The question here is which pressure brings the mean nearest-neighbour distance of Co3Ru2Si10 (R-3m) to 2.301 Å within 0.002 Å. It is answered with PET-OMat-S calculations in UPET. At settings other than 0, 2.5, 5 and 10 GPa, no runs could be done.

The search begins at 10 GPa, and the result there is 2.280 Å. Up to this point the value was too low. It is known that pressure usually brings the atoms closer together, so the search moved to 2.5 GPa and obtained 2.311 Å. A linear estimate from the last two runs puts the target at about 4.9 GPa, so the next run is at 5 GPa, the nearest setting available. It gives 2.300 Å. The result lies close enough to 2.301 Å to count as a match, and the search stopped here.

The complete set of runs, in the order in which they were made, is shown in the table below.

| pressure (GPa) | mean nearest-neighbour distance (Å) |
|---|---|
| 10 | 2.280 |
| 2.5 | 2.311 |
| 5 | 2.300 |